Calculations with PET-OMat-S in UPET 0.3.1 search 12 crystals that contain yttrium for a longitudinal speed of sound of 3.3 km/s, within 0.2 km/s. One candidate is calculated at a time. Earlier calculations give the volume per atom of each candidate. The table below lists them.

\begin{tabular}{lrr}
\hline
candidate & structure & volume per atom (Å³) \\
\hline
Y2Sc3N5 & R-3m & 12.797 \\
Y2Sc4GaN7 & R3m & 12.170 \\
YSc2Al2N5 & R3m & 10.909 \\
YAl8Co4 & I4/mmm & 14.260 \\
CsYHf2O6 & P4/mmm & 14.121 \\
Y2CN & R-3m & 15.607 \\
LuYZn17 & R3m & 15.990 \\
Y3GaN4 & P-43m & 16.615 \\
YVO3 & cubic perovskite & 11.771 \\
Ba4Y2ScGaSe10 & Cm & 30.556 \\
YGa2 & P6/mmm & 21.136 \\
SrY2CoO5 & Immm & 13.594 \\
\hline
\end{tabular}

Earlier results for crystals that contain yttrium show that those with a larger volume per atom mostly have a lower longitudinal speed of sound. This trend guided the choice of candidates. The first calculation, for SrY2CoO5, gives 5.8 km/s. This exceeds the target. YGa2 is chosen next, since its volume per atom of 21.136 Å³ is larger. The result is 4.7 km/s. The result is above the target. So the next candidate has a larger volume per atom: Ba4Y2ScGaSe10, at 30.556 Å³. It gives 3.3 km/s. This is the crystal that was looked for. No further crystals were checked.